**Finding a crystal with a chosen minimum direct gap among crystals of three elements**

Among 11 crystals of three elements, we look for one whose minimum direct gap comes to 1.75 eV, allowing 0.09 eV either way. We calculate the minimum direct gap with TPSS in VASP, one crystal at a time. The crystal structures used here were relaxed beforehand with a different method, PBEsol. The table below lists the mean atomic mass of each candidate, which is already known:

| candidate | structure | mean atomic mass (u) |
|---|---|---|
| SnSiO3 | R-3 | 39.0 |
| Mg5Cd3S8 | P-4 | 44.7 |
| Cd3TeSe2 | P3m1 | 103.8 |
| ZrSi3O8 | P3 | 25.3 |
| GeTeO4 | Cmmm | 44.0 |
| GeSO3 | P2_1/m | 30.5 |
| MgZn2O3 | Cm | 33.8 |
| AlInP2 | Pmc2_1 | 50.9 |
| YbPbSe2 | R-3m | 134.5 |
| Zn3CdS4 | P3m1 | 54.6 |
| Pb4Te3Se | R3m | 161.3 |

Earlier calculations on crystals of three elements show a trend that guides our choice: crystals of this kind with a higher mean atomic mass mostly have a smaller minimum direct gap.

First we take Pb4Te3Se, for which the minimum direct gap is 1.02 eV.

Too low. So the next pick has a lower mean atomic mass. YbPbSe2, with 134.5 u, gives 1.33 eV.

A straight line through the last two results puts the target at a mean atomic mass of about 98.2 u. Of the candidates left, Cd3TeSe2 comes nearest, with 103.8 u, and it gives 0.34 eV.

The result for Cd3TeSe2 moved away from the target, against the rule of thumb. So the mean atomic mass is not all that matters here. We continue the search. Since the value is too low, a crystal with a lower mean atomic mass is chosen next. This is Zn3CdS4, with 54.6 u, and it gives 1.83 eV.

We can stop here: this crystal meets the target of 1.75 eV.